# Crystals of space group P2_1/m: search for a crystal with the required volume per atom

The task was to find which of 13 crystals of space group P2_1/m has a volume per atom of 20.08 Å³, within 1.00 Å³. The volume per atom was calculated for one candidate at a time with PBE in VASP.

The candidates and their known mean atomic mass were as follows.

```
candidate  mean atomic mass (u)
PtICl                       119
Al2O3                        20
ZrNbTe3                     113
Sc3W                         80
RbPd                         96
Ag                          108
BaS                          85
Ge                           73
Ba                          137
InSb                        118
Sn                          119
Si                           28
ZrO3                         35
```

The candidates were ordered using a trend found in earlier results for crystals of space group P2_1/m: those with a higher mean atomic mass mostly had a larger volume per atom.

The search started with RbPd, which gave 35.68 Å³. To bring the value down, a lower mean atomic mass was needed. ZrO3, at 35 u, was calculated and returned 12.74 Å³. Too low. The next candidate, Sc3W, had a higher mean atomic mass (80 u) and gave 20.78 Å³. This crystal fulfilled the target, 20.08 Å³, and the search ended after three runs.